This report tracks a search among 14 crystals of space group Imma for a band gap of 2.168 eV within 0.090 eV, using PBE in CP2K 2026.2, one candidate per run. Before these calculations, all structures had been relaxed with r2SCAN. The mean atomic mass of each candidate is already known:

```
candidate  mean atomic mass (u)
PbTiO3                       61
Hf2TiNbN4                    69
LaZn2                        90
AlInCdO4                     45
Cd3SnTe4                    121
ZrNbN2                       53
BaPbO3                       79
CaTiO3                       27
TiSnO3                       43
LaAg2                       118
LaIn2                       123
ZnAlInO4                     39
Ba2Ta2O7                     68
SrTiO3                       37
```

Earlier results for crystals of space group Imma show that those with a higher mean atomic mass mostly have a smaller band gap. This guides the choice.

Run 1, AlInCdO4: 1.518 eV. Below target. The next candidate, CaTiO3, has a lower mean atomic mass of 27 u and gives 2.224 eV. This is the crystal that was looked for, and the search ends.